# Tuning the density of ZrCo2SnH6 (Amm2) by biaxial strain in the (001) plane

This memo reports a search for the biaxial strain in the (001) plane at which ZrCo2SnH6 (Amm2) has a density of 6.29 g/cm³, to within 0.01 g/cm³. All runs use PET-OMat-S in UPET. Only the following settings can be checked: -1.6, -0.8, 0, +0.8 and +1.6 %.

A first calculation at 0 % returns 6.35 g/cm³.

So far the value is too high, and stretching a crystal usually lowers its density. On that basis +1.6 % is next. Outcome: 6.26 g/cm³.

Drawing a straight line through the last two results puts the target near +1.07 %. At +0.8 %, the nearest setting available, the result is 6.30 g/cm³.

The result meets the target (6.29 g/cm³) within tolerance. Search complete.